Target: a surface energy of 0.60 J/m², within 0.10 J/m², among 11 films that contain tungsten. Each candidate is calculated in turn with MACE-MPA-0 in MACE 0.3.16. Earlier calculations give the mean nearest-neighbour distance for every candidate, as listed below.

| candidate | crystal structure | film | mean nearest-neighbour distance (Å) |
|---|---|---|---|
| W6Mo(11-20) | R-3 | 17.9 Å | 2.6967 |
| Nb2WCN2(11-20) | P3m1 | 4.4 Å | 2.0701 |
| W4Mo(110) | C2/m | 8.5 Å | 2.6587 |
| TaWN2(11-20) | P3m1 | 7.7 Å | 1.9694 |
| TaWMo(110) | I4mm | 11.2 Å | 2.7152 |
| HfWN2(11-20) | P-6m2 | 5.9 Å | 2.0795 |
| VW2Si6(001) | Immm | 19.0 Å | 2.5418 |
| TaWMo2(010) | Cmm2 | 4.6 Å | 2.6632 |
| TiWO5(100) | Pmn2_1 | 9.4 Å | 1.8328 |
| TaW(100) | C2/m | 6.4 Å | 2.7073 |
| NbW2Mo2(010) | Fmmm | 6.7 Å | 2.7216 |

Guided by earlier results for films that contain tungsten, where a larger mean nearest-neighbour distance mostly came with a higher surface energy, the search picks candidates accordingly.

1. The first candidate is NbW2Mo2(010), and its surface energy comes out as 2.88 J/m².
2. The value is above target. A smaller mean nearest-neighbour distance should help, so TaWN2(11-20) (mean nearest-neighbour distance 1.9694 Å) was run next and gives 1.03 J/m².
3. That is too high, so a crystal with a smaller mean nearest-neighbour distance is next: TiWO5(100), with a mean nearest-neighbour distance of 1.8328 Å. It gives 0.61 J/m².

That matches the target of 0.60 J/m², and the search ends after three runs.